Selection from films with (110) faces on the basis of ionisation energy

This memo sets out a search among 9 films with (110) faces for an ionisation energy of 5.767 eV within 0.100 eV, calculating one candidate at a time with HSEsol in VASP. Structural relaxation was carried out separately, with PBEsol, prior to these calculations. The band gap of each candidate is known from earlier calculations and is listed below.

```
candidate      crystal structure                     film  band gap (eV)
LaTaO4(110)                 C2/m                    7.7 Å           5.71
AgBr(110)                      –  14 Å, Ag at the surface           1.92
ScAlN2(110)               P4/mmm                    8.6 Å           2.55
HgTe(110)            zinc blende                   13.8 Å           0.82
MgSiAs2(110)               I-42d                    4.2 Å           1.71
TiO2(110)               I4_1/amd                    6.7 Å           3.68
Ga2BiSb(110)                   –   9 Å, Sb at the surface           0.69
K4NiPtH4(110)             P4/mmm                    5.7 Å           1.23
In2SbAs(110)                   –   9 Å, Sb at the surface           1.24
```

Past results for films with (110) faces suggest that a larger band gap mostly means a higher ionisation energy, and this is used to guide the search. Ga2BiSb(110) was calculated first and gives 4.767 eV. This is below the target, so a crystal with a larger band gap was chosen next: MgSiAs2(110), whose band gap is 1.71 eV. It gives 5.807 eV. This crystal meets the requirement, and no further candidates need checking.